Target: a band gap of 1.13 eV (within 0.05 eV) for Ba2SrSn3O9 (P4/mmm). The biaxial strain in the (001) plane is varied and each setting is calculated with PBEsol in CP2K. Calculations are available only at -3, -1.5, 0, +1.5 and +3 %.

At 0 %, the starting point, the result is 0.91 eV.

The value is below the target. With one point the direction is unknown, so the next run is at +1.5 %, giving 0.66 eV.

Drawing a straight line through the last two runs puts the target near -1.3 %. The closest available setting is -1.5 %, which gives 1.14 eV.

The result lies within the tolerance, and the search stops here.